The question considered here is which biaxial strain in the (010) plane gives YSc4N5 (C2/m) a volume per atom of 11.77 Å³, to within 0.05 Å³. It is answered with PBE calculations carried out in VASP. The set of settings at which calculations were possible is limited to -4.5, -3, -1.5 and 0 %.

At 0 %, the initial run yields 12.19 Å³. The value obtained so far is too high. Since stretching a crystal usually gives it more volume, the next run uses -3 %, which gives 11.65 Å³.

The target therefore lies between the results at -3 % and 0 %, and the next calculation is placed at -1.5 %, between the two. It gives 11.92 Å³. No available setting meets the target. The target of 11.77 Å³ lies between the results for the neighbouring settings -3 % and -1.5 %, yet neither result falls within the tolerance. The closer of the two is -3 %, with 11.65 Å³. Linear interpolation between them reaches the target at approximately -2.3 %.